Target: a volume per atom of 17.228 Å³ for SiHCl2 (P2_1/c), within 0.200 Å³. Setting varied: pressure. Each run is calculated with rVV10 in the unnamed code. Runs are available only at the following settings: 0, 2, 4 and 6 GPa.

The search starts at 2 GPa, where the result is 19.606 Å³.

The result is too high, and because pressure lowers the volume per atom, the search moves to 6 GPa. This run gives 17.335 Å³.

That lies within the tolerance, which ends the search.